We sought the pressure at which the mean nearest-neighbour distance of Sc2BeP2S (P-6m2) reached 2.3104 Å to within 0.0020 Å, using r2SCAN calculations in VASP. The search was limited to the settings for which runs were possible, namely 0, 1.5, 3 and 6 GPa.

Starting at 3 GPa, we obtained 2.2847 Å. The value was too low. Since pressure usually brings the atoms closer together, the next run used 1.5 GPa, which gave 2.2970 Å. A straight line through the last two runs reached the target at about -0.1 GPa. The nearest available setting was 0 GPa, which gave 2.3103 Å. This met the target: at 0 GPa, the result was 2.3103 Å, reached in three runs.